At which shear strain between [0001] and [1-100] does SiC (R3m) reach a band gap of 2.058 eV, within 0.009 eV? GFN1-xTB calculations in tblite answer this. The geometries come from an earlier relaxation with PBEsol. Runs can be made at 0, +2.25, +4.5 and +6.75 % only.

At 0 %: 2.177 eV. With the extreme setting the value is too high, which leaves settings on one side only. +4.5 % comes next and gives 2.059 eV. This is within the tolerance of the target, so the search ends.